## Finding the biaxial strain in the (0001) plane that sets the maximum zone-centre phonon frequency without LO shift of WSi2 (P6_222)

The question is at which biaxial strain in the (0001) plane the maximum zone-centre phonon frequency without LO shift of WSi2 (P6_222) reaches 461.61 cm⁻¹, within 3.00 cm⁻¹. Calculations with PBE in Quantum ESPRESSO answer it. Runs are available only at -3.6, -2.4, -1.2 and 0 %.

Starting at 0 %, the calculation gives 406.60 cm⁻¹. The starting setting was the most extreme one available. Its value fell short of the target. Settings on the far side do not exist, so the search moved the other way. With -2.4 %, the value is 440.45 cm⁻¹. The last two runs, joined by a straight line, point to about -3.9 %. The next run is at -3.6 %, the nearest setting. It gives 459.98 cm⁻¹. This value lies close enough to the target of 461.61 cm⁻¹. The search is complete.